### Effective electron mass as a selection criterion for crystals that contain germanium

From a set of 14 crystals that contain germanium, a crystal with an effective electron mass of 0.312 mₑ is sought, with a tolerance of 0.020 mₑ. The effective electron mass is computed for one candidate at a time using r2SCAN+rVV10 in VASP 6.6.1.

The minimum direct gap of each candidate is known from earlier calculations and is listed below.

| candidate | minimum direct gap (eV) |
|---|---|
| Ca2GeSnF8 (P4mm) | 4.13 |
| ZrGeO3 (I4/m) | 2.11 |
| MgGeO3 (P4mm) | 3.18 |
| CdGeO2 (P4/nmm) | 1.93 |
| GeSnSe2 (Pmn2_1) | 1.12 |
| MgZrGe2O5 (P3m1) | 1.50 |
| GeSnTeSe (Pmc2_1) | 0.83 |
| In2Ge2S5 (P-3m1) | 0.91 |
| HfSiGeO6 (P2) | 5.04 |
| Ge2Sb2S5 (P-3m1) | 0.55 |
| GeSn3O4 (P4mm) | 1.76 |
| Ge2SeS (Amm2) | 0.97 |
| GePbC2 (P-6m2) | 0.39 |
| PdGeO3 (C2/m) | 1.11 |

Earlier results for crystals that contain germanium show that those with a larger minimum direct gap mostly have a larger effective electron mass. This relation is used to guide the choice of candidates. CdGeO2 is taken as the first candidate. The calculated effective electron mass is 0.567 mₑ. Since the result exceeds the target, the next candidate should have a smaller minimum direct gap. GeSnTeSe, at 0.83 eV, is selected and yields 0.235 mₑ. On a linear estimate from the last two results, the target corresponds to a minimum direct gap of about 1.09 eV. The candidate nearest to this is PdGeO3, at 1.11 eV, and the calculation gives 1.311 mₑ. From the last two results, a linear estimate indicates a minimum direct gap of approximately 0.85 eV. The next candidate is therefore In2Ge2S5 (0.91 eV), with the result 0.307 mₑ. This crystal meets the criterion, and no further candidates need to be examined.